Finding a crystal with a chosen bulk modulus among crystals of three elements

The task is to find, among 11 crystals of three elements, one with a bulk modulus of 88 GPa (within 5 GPa). Candidates are calculated one by one using CHGNet 0.3.0 in the chgnet package.

Earlier calculations give the volume per atom for each candidate:

```
candidate         structure  volume per atom (Å³)
LiInTe2               I-42d                  33.8
ZnSnP2                I-42d                  23.2
Ga2SbAs               P-4m2                  26.7
In6MoO12                R-3                  12.8
TiV3O8                 P2/m                  10.4
WSn3O8                   P2                  13.2
Ba2PbO4              I4/mmm                  18.5
BaZrO3     cubic perovskite                  15.4
KNaH2                P4/mmm                  19.0
PtTeS                 F-43m                  24.9
ZnTeO4                 P2/c                  11.6
```

In earlier results for crystals of three elements, the bulk modulus was mostly lower where the volume per atom was larger. This helps decide which candidate to try.

First up is Ga2SbAs, with a bulk modulus of 39 GPa. The last result sits below the target. Next comes KNaH2, with its smaller volume per atom of 19.0 Å³, and it gives 16 GPa. Against the rule of thumb, KNaH2 ends up further from the target. The volume per atom is not the only thing that matters here. Since the result is too low, we turn to TiV3O8, which has a smaller volume per atom (10.4 Å³). It gives 191 GPa. Drawing a straight line through the last two results, the target should lie near a volume per atom of 15.5 Å³. The closest remaining candidate is BaZrO3 (15.4 Å³), which gave 149 GPa. Since the result is too high, we turn to Ba2PbO4, which has a larger volume per atom (18.5 Å³). It gives 85 GPa. That fits the target of 88 GPa. The crystal is found after five runs.